**A search through crystals that contain nitrogen for a given shear modulus**

The task is to pick out, among 13 crystals that contain nitrogen, one with a shear modulus of 58.87 GPa, within 3.00 GPa. Each candidate is calculated in turn with SevenNet-l3i5 in SevenNet. What earlier calculations tell us about the formation energy of the candidates is summarised in this table.

<table>
<tr><th>candidate</th><th>structure</th><th>formation energy (eV/atom)</th></tr>
<tr><td>Ti3NbN4</td><td>P4/mmm</td><td>−1.5512</td></tr>
<tr><td>Sc5In2N7</td><td>C2/m</td><td>−1.3040</td></tr>
<tr><td>BaTaNO2</td><td>P4/mmm</td><td>−2.3131</td></tr>
<tr><td>Si3Ge3N8</td><td>R3</td><td>−0.5183</td></tr>
<tr><td>ZrHf3N2</td><td>Cc</td><td>−1.2717</td></tr>
<tr><td>Zr2HfCN2</td><td>Immm</td><td>−1.5086</td></tr>
<tr><td>YSc2AlN4</td><td>I4/mmm</td><td>−1.5654</td></tr>
<tr><td>Sc2InN3</td><td>P-3m1</td><td>−1.2040</td></tr>
<tr><td>Zr5TiN6</td><td>P-3m1</td><td>−1.6991</td></tr>
<tr><td>Zr3C2N</td><td>I4/mmm</td><td>−1.1947</td></tr>
<tr><td>AlGa2N3</td><td>Imm2</td><td>−0.8226</td></tr>
<tr><td>AlIn3N4</td><td>P-43m</td><td>−0.2811</td></tr>
<tr><td>Al2In4Sb3N3</td><td>Cm</td><td>−0.0010</td></tr>
</table>

Among crystals that contain nitrogen, the formation energy and the shear modulus tend to move in opposite directions in earlier results, so a higher formation energy points to a lower shear modulus. This helps decide where to look.

The search starts with Zr2HfCN2, which gives 129.94 GPa. Since the value is above the target, the search moves to a crystal with a higher formation energy, namely AlIn3N4 (−0.2811 eV/atom), which gives 59.73 GPa. The result sits close enough to the target to settle the matter, and the search ends with this crystal after two runs.